**Finding a crystal with a wanted maximum zone-centre phonon frequency without LO shift among crystals that contain arsenic**

We search 12 crystals that contain arsenic for a maximum zone-centre phonon frequency without LO shift of 346.19 cm⁻¹, within 10.00 cm⁻¹. Candidates are calculated one by one with PBE in VASP. The table below shows the volume per atom of each candidate, as found in earlier calculations.

| candidate | structure | volume per atom (Å³) |
|---|---|---|
| OsAsP | Pmn2_1 | 16.169 |
| GaIn2As2N | I-4m2 | 22.617 |
| Mg3As2 | Pn-3m | 24.011 |
| Ga2SbAs | P3m1 | 26.899 |
| AlGaSbAs | Pmm2 | 26.788 |
| Al3Sb2As | I-4m2 | 27.918 |
| La4SbAs3 | Pm-3m | 31.094 |
| AlGa3Bi2As2 | Cm | 28.229 |
| GaAs | wurtzite | 23.718 |
| HgAs2O6 | P-31m | 12.087 |
| TaAs | I4_1md | 17.634 |
| Cs2CuAsI6 | Fm-3m | 39.129 |

Earlier results for crystals that contain arsenic link the two properties: a larger volume per atom usually means a lower maximum zone-centre phonon frequency without LO shift. We use this to choose.

OsAsP is tried first. Its maximum zone-centre phonon frequency without LO shift is 464.68 cm⁻¹. That is too high. So we take a crystal with a larger volume per atom: GaIn2As2N, at 22.617 Å³. It gives 390.62 cm⁻¹. Assuming a straight line through the last two results, the target lies at a volume per atom of about 26.485 Å³. We pick AlGaSbAs, whose volume per atom of 26.788 Å³ is closest, and get 331.95 cm⁻¹. This lies below the target. We move to a smaller volume per atom and pick Mg3As2 (24.011 Å³). It gives 348.60 cm⁻¹. This is the crystal we looked for.